Tuning the in-plane stress of TaNbP2 (Imm2) by biaxial strain in the (010) plane

This section determines the biaxial strain in the (010) plane for which TaNbP2 (Imm2) has an in-plane stress of -3.364 GPa, with a tolerance of 0.600 GPa. The calculations were done with SevenNet at the SevenNet-0 level. Runs are limited to -2.4, -1.2, +1.2 and +2.4 %.

Run 1 at +1.2 % gives 2.835 GPa.

So far the value is too high. It is known that more stretching needs more tensile stress. The next setting is therefore -1.2 %, which gives -3.166 GPa.

This is within the tolerance, and the search ends.